The question here is which of 12 crystals that contain gallium has a volume per atom of 10.604 Å³, within 0.700 Å³. The volume per atom is calculated for one candidate at a time with HSE06 in the unnamed code.

For all candidates, the known mean atomic mass is given in the following table.

```
candidate     structure  mean atomic mass (u)
AlGaAg2O4         P-3m1                  47.1
AlGaSe5             I-4                  70.2
GaInO3         P6_3/mmc                  46.5
GaInAg2TeSe3         P1                  95.6
GaCdSbTe            R3m                 107.9
TaNbGa2O8            P2                  45.1
GaFe2Pt           F-43m                  94.1
LaGaO3             R-3c                  51.3
Cr4AlGa          P4/nmm                  50.8
GdGaO3             C2/m                  55.0
Sc2Ga2InN5         C2/m                  41.4
Ta2GaC              R3m                 110.9
```

As earlier results for crystals that contain gallium show, those with a higher mean atomic mass tend to have a larger volume per atom, which serves as a guide in choosing candidates. The first candidate is GaInO3, with a volume per atom of 11.476 Å³. The result is too high, so the next candidate should have a lower mean atomic mass: TaNbGa2O8, at 45.1 u, which gives 10.573 Å³. Here the tolerance is met, and this crystal is the one that was looked for.